For 11 crystals that contain copper, the aim was to find one with a Grüneisen parameter of 1.968, within 0.030. The Grüneisen parameter was obtained one candidate at a time, with PBEsol in VASP.

For each candidate the formation energy was known beforehand from earlier calculations, as shown in the following table.

| candidate | structure | formation energy (eV/atom) |
|---|---|---|
| AlCu | WC type | -0.13 |
| TiInCu2 | Heusler | -0.15 |
| ZnCu2GeSe4 | I-42m | -0.34 |
| CaCu2Si2 | I4/mmm | -0.45 |
| Li2CuSn | F-43m | -0.35 |
| ZnBe2Cu3 | P-3m1 | -0.07 |
| LiCu2Ge | Heusler | -0.20 |
| CuIr | WC type | 0.14 |
| TlCu2Se2 | I4/mmm | -0.24 |
| YInCu2 | Heusler | -0.35 |
| YCu | CsCl type | -0.22 |

Earlier results for crystals that contain copper show that those with a higher formation energy mostly have a larger Grüneisen parameter, and this was used to guide the choice of candidates. For AlCu, the first candidate, the Grüneisen parameter came out as 2.133. To bring the result down, YCu was taken next, as its formation energy of -0.22 eV/atom is lower. It gave 1.464. A linear estimate from the last two results places the target at a formation energy of about -0.15 eV/atom. The nearest remaining candidate is TiInCu2, at -0.15 eV/atom, which gave 1.959. After three runs, TiInCu2 was found to meet the target, with 1.959.